# Search for the biaxial strain in the (11-20) plane at which CoRh (WC type) reaches a target volume per atom

The target is a volume per atom of 12.359 Å³ for CoRh (WC type), with an accepted deviation of 0.010 Å³. The required biaxial strain in the (11-20) plane is found from a series of PBEsol calculations in VASP. Only the settings 0, +0.5, +1 and +1.5 % are available for runs.

A first calculation at 0 % yields 12.274 Å³. The value obtained so far is too low. Since stretching a crystal usually gives it more volume, the next run is made with +1 %, which gives 12.439 Å³.

A straight line through the last two runs reaches the target at about +0.52 %. The nearest available setting, +0.5 %, is used next and gives 12.355 Å³. With this result inside the tolerance, the search is complete after three runs.